rev-vdW-DF2 calculations in CP2K 2026.2 are used to find the share of Si replaced by Ge at which Si (P6_3/mmc) has a lattice parameter a of 4.00 Å, to within 0.01 Å. Calculations can be done at 0, 25, 50, 75 and 100 % only.

Run 1 at 25 % yields 3.89 Å.

Too low. One run does not show which way to go, so a second run is made at 50 %: 3.95 Å.

The last two points put the target near 71 % on a straight line. Run at 75 %, the nearest available, gives 4.01 Å.

That lies close enough to the target of 4.00 Å, and the search stops here after three runs.